The aim is to find the pressure at which the density of Nb4AlC3 (P6_3/mmc) reaches 6.88 g/cm³, to within 0.01 g/cm³. This is determined from calculations with PET-OMat-S in UPET 0.3.1. Calculations are available only at 0, 2, 4 and 8 GPa.

Starting at 8 GPa, the result is 7.11 g/cm³. At this stage the result is too high. It is known that pressure raises the density, so the search moved to 2 GPa, which gave 6.92 g/cm³. The last two runs, joined by a straight line, reach the target at approximately 0.7 GPa. The next run is therefore at 0 GPa, which gives 6.86 g/cm³. The search ends without a match. Settings 0 GPa and 2 GPa are neighbours whose results bracket 6.88 g/cm³, yet both fall outside the tolerance. Of the two, 0 GPa comes closest at 6.86 g/cm³. Linear interpolation puts the target at roughly 0.7 GPa.